Picking out one of the crystals of two elements by its bulk modulus

The question is which of 9 crystals of two elements has a bulk modulus of 196.1 GPa, within 6.0 GPa. We calculate the bulk modulus with PET-OMAD-S+D3(BJ) in UPET, one candidate at a time. From earlier calculations, we already know the mean nearest-neighbour distance of each candidate:

| candidate | mean nearest-neighbour distance (Å) |
|---|---|
| GaSb (zinc blende) | 2.61 |
| MgCl2 (R-3m) | 2.48 |
| CdS (wurtzite) | 2.50 |
| AsP (R3m) | 2.41 |
| HfO2 (P4_2/nmc) | 2.05 |
| AlN (wurtzite) | 1.88 |
| InN (wurtzite) | 2.14 |
| CuBr (zinc blende) | 2.39 |
| CaCl2 (fluorite) | 2.83 |

Among crystals of two elements, a larger mean nearest-neighbour distance has mostly gone with a lower bulk modulus in earlier results, so we can use the mean nearest-neighbour distance as a guide.

For the first run we take MgCl2 and get 25.6 GPa. We're under the target, so the next candidate should have a smaller mean nearest-neighbour distance. AlN has 1.88 Å, and it comes out at 202.3 GPa. The result is above the target, so we pick a crystal with a larger mean nearest-neighbour distance, namely HfO2 at 2.05 Å, and get 196.6 GPa. This result falls within the tolerance, which makes this crystal the one being looked for.